## Searching over shear strain between [1-100] and [11-20] for a target Fermi velocity in TiNbC2 (R-3m)

Using LAK in VASP, I searched for the shear strain between [1-100] and [11-20] that brings the Fermi velocity of TiNbC2 (R-3m) to 6.675 ×10⁵ m/s, within 0.006 ×10⁵ m/s. Before these calculations, the crystal structures were relaxed with r2SCAN. Runs can be done at 0, +1.8, +3.6 and +5.4 % and at no other setting.

The first run, at +1.8 %, gave 6.663 ×10⁵ m/s.

The value is too low, and one run alone does not show the direction. A second run at 0 % gave 6.691 ×10⁵ m/s. This search ended without a match. 0 % and +1.8 % are next to each other among the available settings, and their results enclose 6.675 ×10⁵ m/s, yet both fall outside the tolerance. I record +1.8 % as the closest, with 6.663 ×10⁵ m/s. Interpolating linearly between them puts the target at about +1.0 %.